For BN (P6_3/mmc) we search for the strain along [11-20] under uniaxial stress that gives a mean nearest-neighbour distance of 1.4429 Å within 0.0007 Å. Each run is a rev-vdW-DF2 calculation in VASP. Only -1.6, -0.8, 0, +0.8 and +1.6 % are available as settings for a run.

A first calculation at 0 % yields 1.4491 Å. Our last value was too high, and since stretching a crystal usually moves its atoms apart, we know where to look next. The run at −0.8 % gives 1.4426 Å. This is within the tolerance, and the search is complete after two runs. For exactly 1.4429 Å, interpolation between the runs gives about −0.763 %.